## Selection among crystals of space group R-3m by band gap

Which of 8 crystals of space group R-3m has a band gap of 1.33 eV, within 0.07 eV? The band gap is calculated with PBE+D3(BJ) in SIESTA 5.4.2, one candidate at a time. The structures used here come from an earlier relaxation with PBE.

For all candidates the mean atomic mass is known in advance:

| candidate | mean atomic mass (u) |
|---|---|
| GaInN2 | 53.14 |
| Mg3ZnO4 | 25.29 |
| Si2Ge3SnN8 | 36.06 |
| Si5GeN8 | 23.22 |
| Si3Ge3N8 | 29.59 |
| MgZnO2 | 30.42 |
| Ge3Sn3N8 | 49.01 |
| SiGe5N8 | 35.95 |

For crystals of space group R-3m, earlier results suggest that a higher mean atomic mass usually comes with a smaller band gap, so the choice follows that trend. The calculation for Ge3Sn3N8, the first candidate, gives a band gap of 0.64 eV. The result is below the target. The next candidate should have a lower mean atomic mass, and Si2Ge3SnN8 (mean atomic mass 36.06 u) gives 1.19 eV. Joining the last two results by a straight line gives a mean atomic mass of about 32.76 u for the target. Among those left, MgZnO2 is closest, at 30.42 u, and it gives 2.18 eV. From a linear estimate, the target corresponds to a mean atomic mass of roughly 35.26 u. We therefore calculate SiGe5N8, whose mean atomic mass of 35.95 u is nearest to this, and obtain 2.07 eV. Taken together, the results so far and the rule that guided the search place the wanted crystal at a mean atomic mass between 35.95 u and 36.06 u. None of the untried candidates falls in that range, so the search ends without a match. The closest result was that of Si2Ge3SnN8, at 1.19 eV.